We search 10 crystals that contain manganese for one with a Fermi velocity of 6.27 ×10⁵ m/s, within 0.20 ×10⁵ m/s. One candidate at a time is calculated with r2SCAN in the unnamed plane-wave code. From earlier calculations, the volume per atom of every candidate is already known:

| candidate | structure | volume per atom (Å³) |
|---|---|---|
| MnPtSn | half-Heusler | 19.92 |
| MnCo | CsCl type | 11.47 |
| MnAlNi2 | Heusler | 11.98 |
| MnAu | CsCl type | 16.57 |
| MnInPd2 | Heusler | 16.20 |
| MnFe3 | P-6m2 | 9.99 |
| MnCuSb | half-Heusler | 18.83 |
| MnB2 | P6/mmm | 7.87 |
| Mn2Al | I4/mmm | 11.29 |
| Mn2FeNi | P4/mmm | 10.23 |

Earlier results for crystals that contain manganese show that those with a larger volume per atom mostly have a higher Fermi velocity. This rule guides the choice of the next candidate.

The first calculation is for Mn2Al and gives 2.26 ×10⁵ m/s.

The result is below the target. The next choice is a crystal with a larger volume per atom: MnCuSb, at 18.83 Å³. It gives 6.31 ×10⁵ m/s.

The value is within the tolerance. This crystal is therefore the one sought, and the search ends after two runs.